Which of 12 crystals of space group Cm reaches a volume per atom of 25.7 Å³, within 0.7 Å³, is settled by calculation. With SevenNet-l3i5+D3(BJ) in SevenNet 0.13.0, the candidates are treated one at a time. For every candidate the mean atomic mass is already known, and the table below lists it.

```
candidate,mean atomic mass (u)
MgZn4CdO6,41.19
Ga3In3Se4S2,77.80
Al3InSbAs3,67.79
MgCd2HgSe4,95.70
Zn7HgSe2S6,63.03
In6Te3Se2S,105.14
Mg4TeSe3,57.72
Bi2Sb2Te2Se3S,118.57
In4Te5S,112.93
MgZn2O3,33.84
Ga3InO6,42.00
In2SeS,85.17
```

Earlier results for crystals of space group Cm show that those with a higher mean atomic mass mostly have a larger volume per atom. This guides the choice of the next candidate.

First we calculate MgZn4CdO6, which gives 12.8 Å³. The result lies below the target. We therefore turn to a crystal with a higher mean atomic mass, namely MgCd2HgSe4 (95.70 u), and obtain 28.3 Å³. A straight line through the last two points meets the target at a mean atomic mass of about 86.56 u. The nearest candidate left, In2SeS with 85.17 u, gives 28.2 Å³. Too high. Following the rule of thumb, we choose Ga3In3Se4S2, whose mean atomic mass of 77.80 u is lower, and find 26.0 Å³. Since the result is within the tolerance, the search has found its crystal.